At which pressure does the lattice parameter c of InAlN2 (P3m1) reach 5.4792 Å, within 0.0030 Å? This section answers the question with PBE calculations in GPAW 26.7.0. Calculations are available only at 0, 1.5, 3, 4.5 and 6 GPa.

The initial run is made at 0 GPa and gives 5.4945 Å.
It is known that pressure usually shortens the lattice parameters. Given a result that is too high, the search continued with 3 GPa, which gave 5.4655 Å.
From a linear estimate through the last two points, the target lies at about 1.6 GPa. The next run therefore uses 1.5 GPa and gives 5.4796 Å.
This satisfies the tolerance around the target 5.4792 Å, and the search concludes after three runs.